### Finding the pressure that gives ZrB2 (P6/mmm) a chosen lattice parameter a

Here we search for the pressure that brings the lattice parameter a of ZrB2 (P6/mmm) to 3.13 Å, to within 0.01 Å. Each trial is a calculation with r2SCAN in the unnamed code. Only 0, 2.5, 5 and 10 GPa are available as settings for the runs, and any answer must be chosen from among them.

The first run is made at 0 GPa and gives a value of 3.17 Å. Since the result so far is too high and since pressure usually shortens the lattice parameters, the sensible next step is 5 GPa. Running it gives 3.15 Å. A straight line through the last two runs reaches the target at about 10.0 GPa. The nearest setting available is 10 GPa, and it gives 3.13 Å. That result is close enough to the target, 3.13 Å, and the search ends after three runs.